At what biaxial strain in the (001) plane does NaMgAs (P4/nmm) have an in-plane stress of -2.057 GPa, within 0.200 GPa? Calculations with PBE+D3(BJ) in SIESTA answer this. Runs exist for -2.4, -1.2, +1.2 and +2.4 % only.

The search begins at -1.2 %, with a result of -0.983 GPa.

So far the result is too high, and more stretching needs more tensile stress. The search therefore moves to -2.4 %, which gives -2.175 GPa.

With that, the result lies within the tolerance, and the search stops after two runs.

An exact value of -2.057 GPa corresponds, by interpolation, to about -2.28 %.